## Which of the crystals of space group P-43m comes closest to a target Debye temperature

To find a crystal among 9 crystals of space group P-43m with a Debye temperature of 503.6 K (within 20.0 K), I calculated candidates one at a time using LDA in CP2K. Already known for every crystal is the mean atomic mass, given in the table below.

```
candidate,mean atomic mass (u)
In4SbAs3,100.73
B4SbAs3,48.72
B4P3N,18.77
Al4SbAs3,56.81
In3BN4,51.41
Si5Ge3,44.79
Ga4SbAs3,78.18
GaIn3Sb4,112.65
Si7Ge,33.65
```

Earlier results for crystals of space group P-43m show that those with a higher mean atomic mass mostly have a lower Debye temperature, which helps guide the choice.

I began with Ga4SbAs3 and got a Debye temperature of 311.4 K. Too low. Moving to a lower mean atomic mass, the next candidate is Al4SbAs3 at 56.81 u, giving 363.1 K. To bring the value up, Si5Ge3 is next, as its mean atomic mass is lower (44.79 u). The result is 501.8 K. It falls within the tolerance, so the crystal has been found.